The maximum atomic spin moment of SrHfTi2O6 (R32) is to be brought to 0.451 μB, within 0.004 μB, by adjusting the pressure. Each setting is calculated with PBE using the unnamed code. Calculations are available only at the following settings: 0, 1.5, 3 and 6 GPa.

The search begins at 0 GPa, which gives 0.488 μB. With the first value too high at an end of the available range, all remaining settings lie on one side of it. Next comes 1.5 GPa, at which the result is 0.470 μB. A linear estimate from the last two runs puts the target at about 3.1 GPa. The closest setting available is 3 GPa, and it gives 0.449 μB. This is within the tolerance, and the search ends after three runs.